Progress report: biaxial strain in the (010) plane and the density of Ta2O5 (C2/m)

The question for Ta2O5 (C2/m) is at which biaxial strain in the (010) plane its density reaches 5.90 g/cm³, within 0.01 g/cm³. I am answering it with PBEsol calculations in VASP 6.6.1. I can only run calculations at the following settings: -2.25, -1.5, -0.75 and 0 %.

I started at 0 %, which gives 5.85 g/cm³. The value so far was too low. Since stretching a crystal usually lowers its density, I moved to -1.5 %, on the side this points to, and obtained 5.95 g/cm³. From a straight line through the two most recent points, the target should be near -0.75 %. Running at -0.75 %, the closest available setting, gives 5.90 g/cm³. Since this is within the tolerance, no further runs were needed.